The question here is which of 12 crystals that contain molybdenum has a formation energy of -0.131 eV/atom, within 0.020 eV/atom. The formation energy is calculated for one candidate at a time with PET-MAD-S 1.6 in UPET. Earlier calculations give the mean nearest-neighbour distance of each candidate, as listed below.

| candidate | structure | mean nearest-neighbour distance (Å) |
|---|---|---|
| W3Mo4 | C2/m | 2.73 |
| HfTaW2Mo2 | Imm2 | 2.78 |
| TaNb2Mo3 | P4/mmm | 2.79 |
| W4Mo | C2/m | 2.74 |
| IrMo7 | Pm-3 | 2.55 |
| AlMo | R-3m | 2.75 |
| W2MoSiC2 | Amm2 | 2.25 |
| Ti2WMoSi4Ge4 | C2 | 2.56 |
| HfMoC | P31m | 2.17 |
| HfMoSiC | R3m | 2.29 |
| Ga5Mo2 | P4/mbm | 2.66 |
| NbMoN2 | P-31m | 2.20 |

Among crystals that contain molybdenum, a larger mean nearest-neighbour distance has mostly gone with a higher formation energy in earlier results, and the choice of candidates follows this. Starting with W4Mo, the calculation gives -0.004 eV/atom. Too high a result points to a smaller mean nearest-neighbour distance, and Ga5Mo2, at 2.66 Å, is calculated next, yielding -0.121 eV/atom. Since the result is close enough to the target of -0.131 eV/atom, this is the crystal sought, found after two runs.